The aim is to find, among 13 crystals that contain zirconium, one with a mean nearest-neighbour distance of 2.730 Å, to within 0.030 Å. The mean nearest-neighbour distance is calculated with MACE-MPA-0 in MACE 0.3.16, one candidate at a time. The table gives the known mean atomic mass for every candidate.

| candidate | mean atomic mass (u) |
|---|---|
| ZrO2 (fluorite) | 41.07 |
| KLaZrHfO6 (F-43m) | 54.37 |
| Rb2ZrCl6 (Fm-3m) | 52.76 |
| Zr5Si3 (P6_3/mcm) | 67.55 |
| ZrTiSi4 (Amm2) | 41.91 |
| ZrHfAs4 (Pmn2_1) | 94.90 |
| ZrHf5N6 (P-6m2) | 88.98 |
| NaZr2BiO6 (R3) | 51.04 |
| ZrHfTi2S8 (Pmm2) | 51.83 |
| ZrAlMoN3 (I4mm) | 42.70 |
| Zr2CoAuSn2 (R3m) | 112.63 |
| Zr2Si2GeSnN8 (Pm) | 38.72 |
| SrZrO2 (R3m) | 52.71 |

Earlier results suggest that, within crystals that contain zirconium, the mean nearest-neighbour distance is mostly larger where the mean atomic mass is higher. This informs the next choice.

1. First comes KLaZrHfO6. Its mean nearest-neighbour distance is 2.237 Å.
2. Below target. Next is ZrHfAs4, whose mean atomic mass is higher, at 94.90 u. It returns 2.727 Å.

Close enough to 2.730 Å, so this crystal is the one looked for.